The task is to find which of 11 crystals that contain aluminium has a formation energy of -0.89 eV/atom, within 0.05 eV/atom. The formation energy is calculated for one candidate at a time, with PBEsol in the unnamed plane-wave code.

Earlier calculations give the volume per atom of each candidate. The table lists them.

| candidate | volume per atom (Å³) |
|---|---|
| Al6PN5 (P31m) | 11.722 |
| BaAlGa (P-6m2) | 28.819 |
| AlGaHgSe4 (I-4) | 25.321 |
| Li2VAlO4 (Pmmn) | 9.680 |
| NbAl2Ru3 (P4/mmm) | 14.027 |
| Al2Re (P6_3/mmc) | 16.145 |
| ZrAlGa2 (Heusler) | 17.590 |
| Li2ZnAl (F-43m) | 14.490 |
| Al3Ru2 (P-3m1) | 15.240 |
| Ta3AlRu8 (R3m) | 15.004 |
| Al3NiPtRh (P4mm) | 13.074 |

The candidates are crystals that contain aluminium. For such crystals that contain aluminium, earlier results link a larger volume per atom with a higher formation energy in most cases. The choice relies on this link.

Al3Ru2 is calculated first. Its formation energy is -0.42 eV/atom.

That is too high. The next candidate has a smaller volume per atom. It is Al3NiPtRh, with a volume per atom of 13.074 Å³. It gives -0.89 eV/atom.

The match is found. The search ends here, after two runs.